### Finding the pressure that gives CaMg2As2 (P-3m1) the wanted mean nearest-neighbour distance

We want to know at what pressure the mean nearest-neighbour distance of CaMg2As2 (P-3m1) comes to 2.6699 Å, give or take 0.0030 Å. To find out, we run PBEsol in VASP 6.6.1. The settings we are able to run are 0, 1, 2, 3 and 4 GPa, and no others.

The first setting is 0 GPa, which gives 2.7217 Å. A value that is too high has to be corrected, and because pressure usually brings the atoms closer together, the correction means going to 2 GPa. That run gives 2.6936 Å. Fitting a straight line to the last two points gives about 3.7 GPa. The closest setting we can use is 4 GPa, with a result of 2.6692 Å. That falls within the tolerance, so the search is finished.